This section searches for the pressure that gives Li2O (antifluorite) a Grüneisen parameter of 1.22, with a tolerance of 0.01. All runs use PBEsol, as implemented in Quantum ESPRESSO 7.5. Calculations are available only at 0, 2.5, 5 and 10 GPa.

A first calculation at 0 GPa gives 1.39.
The value from the first run, at the end of the range, is too high. The search therefore continues on the one remaining side with 2.5 GPa, which yields 1.34.
From a linear estimate through the last two points, the target lies at about 8.5 GPa. The run at the nearest available setting, 10 GPa, gives 1.22.
The target value 1.22 is reached within the tolerance, which ends the search.